Using MACE with MACE-MPA-0+D3(BJ), I looked for the share of N replaced by As at which the density of GaN (wurtzite) came to 6.103 g/cm³, allowing a deviation of 0.040 g/cm³. I was limited to runs at 0, 33.3, 50, 83.3 and 100 %, so no intermediate settings were tried.

The starting point was 50 %, and the run there gave 5.825 g/cm³.

The result fell short of the target, and I did not yet know which way to go, so I ran 0 % next to find out. It gave 6.093 g/cm³. The result was within the tolerance, which ended the search after two runs.